I look among 10 crystals that contain magnesium for one with an elastic constant C11 of 159.08 GPa, within 7.00 GPa. Each candidate is calculated separately with r2SCAN in the unnamed plane-wave code. From earlier calculations I already know the formation energy of every candidate:

| candidate | structure | formation energy (eV/atom) |
|---|---|---|
| MgGaInTe4 | I-4 | -0.6198 |
| Mg2Sn | antifluorite | -0.2609 |
| Mg3InC | Pm-3m | 0.0710 |
| Mg3ZnIn2 | P-62m | -0.0406 |
| SrMg2Si2 | P-3m1 | -0.0975 |
| CaMgHf2P4 | P4/mmm | -1.1061 |
| Mg4SiGeO8 | F-43m | -2.7909 |
| Mg3Bi2 | P-3m1 | -0.3137 |
| Mg5ZnS6 | P4/mmm | -1.5227 |
| MgCd3Se2S2 | P3m1 | -0.9887 |

To pick candidates, I rely on what earlier results show for crystals that contain magnesium: those with a higher formation energy mostly have a lower elastic constant C11.

1. I begin the search with SrMg2Si2 and obtain 51.29 GPa.
2. I need a higher value, so I go to a crystal with a lower formation energy. For MgCd3Se2S2, with -0.9887 eV/atom, I get 77.85 GPa.
3. This is too low, so I take a crystal with a lower formation energy next: Mg5ZnS6, whose formation energy is -1.5227 eV/atom. It gives 159.58 GPa.

I have found my crystal. Mg5ZnS6 comes to 159.58 GPa, after three runs in total.